## Search over pressure for a chosen lattice parameter c of Nb5CN4 (R-3m)

This section looks for the pressure that gives Nb5CN4 (R-3m) a lattice parameter c of 38.7430 Å, within 0.0100 Å. All runs use PET-OMat-S in UPET. Calculations are available only at 0, 1.5, 3 and 6 GPa.

At 1.5 GPa, the first run gives 38.7671 Å.

A result that is too high calls for a change of setting. The change is chosen because pressure usually shortens the lattice parameters. 3 GPa is taken next. It yields 38.7016 Å. 1.5 GPa and 3 GPa are neighbouring settings. The target of 38.7430 Å lies between their results. Neither result is within the tolerance. The closer one is 1.5 GPa, with 38.7671 Å. A straight line between the two results reaches the target at about 2.1 GPa.